Crystals of two elements with a chosen volume per atom

The task is to find, among 10 crystals of two elements, one with a volume per atom of 25.5 Å³, within 0.6 Å³. Candidates are calculated one by one with PBE in ABINIT 10.8.3. For each candidate the mean atomic mass is available in advance:

| candidate | mean atomic mass (u) |
|---|---|
| AlN (zinc blende) | 20 |
| TiRh (P4/mmm) | 75 |
| TiRu (CsCl type) | 74 |
| OsTe (P4/mmm) | 159 |
| GaN (wurtzite) | 42 |
| CdSe (zinc blende) | 96 |
| PdTe2 (CdI2 type) | 121 |
| CaO (CsCl type) | 28 |
| BaSi2 (CdI2 type) | 64 |
| ZnS (zinc blende) | 49 |

Among crystals of two elements, earlier results link the two properties. When the mean atomic mass is higher, the volume per atom is mostly larger. The choice follows this.

For TiRh, the first candidate, the calculation gives 15.0 Å³. Too low. Next comes a crystal with a higher mean atomic mass, PdTe2 (121 u). Result: 25.5 Å³. This is the crystal that was sought.